The question is at which strain along [001] under uniaxial stress the band gap of CaF2 (fluorite) reaches 7.120 eV, within 0.010 eV. I answered it with PBEsol calculations in Quantum ESPRESSO. We can only run the calculations at 0, +1, +2 and +3 %.

I started at 0 %, which gives 7.242 eV. With the first run at the limit of the range giving a value that was too high, every remaining setting lies on one side of it. Next in line was +1 %, which gave 7.183 eV. The linear estimate from the last two runs is about +2.1 %. The closest setting available is +2 %, giving 7.116 eV. The result is within the tolerance. The search is finished after three runs.